## Finding the biaxial strain in the (001) plane that gives CdPb3S4 (Pmmm) a wanted mean nearest-neighbour distance

Here we search for the biaxial strain in the (001) plane that gives CdPb3S4 (Pmmm) a mean nearest-neighbour distance of 2.8512 Å, within 0.0010 Å, using r2SCAN in VASP. Only the settings -1, 0, +1 and +2 % are available for runs.

We start at 0 % and get 2.8615 Å.

Because stretching a crystal usually moves its atoms apart, a value that is too high points to -1 %. That run gives 2.8506 Å. That is close enough to the target of 2.8512 Å, and we are done after two runs.